At which pressure does the change in volume per atom of HfTiO4 (P-4m2) come to -1.689 %, within 0.200 %? I settle this with PBEsol calculations in Quantum ESPRESSO. My calculations are restricted to the settings 3, 6, 9 and 12 GPa, so I cannot evaluate any value in between.

Run 1 is at 6 GPa. It gives -2.955 %. The value is too low, but I do not yet know the direction. At 12 GPa, I obtain -5.403 %.

Drawing a straight line through the last two runs puts the target at roughly 2.9 GPa. I take 3 GPa, the nearest available, and get -1.556 %. This is within the tolerance, so I stop here.